SevenNet-l3i5 calculations in SevenNet locate the strain along [001] under uniaxial stress that gives LiMgAs (half-Heusler) a volume per atom of 20.05 Å³, within 0.01 Å³. The setup permits calculations at -0.75, 0, +0.75 and +1.5 % and at no other settings.

We start at 0 % and obtain 19.98 Å³.

The current result is too low, and stretching a crystal usually gives it more volume. The search therefore tries +0.75 % next and obtains 20.05 Å³.

This is close enough to 20.05 Å³ to meet the tolerance, so no further runs follow.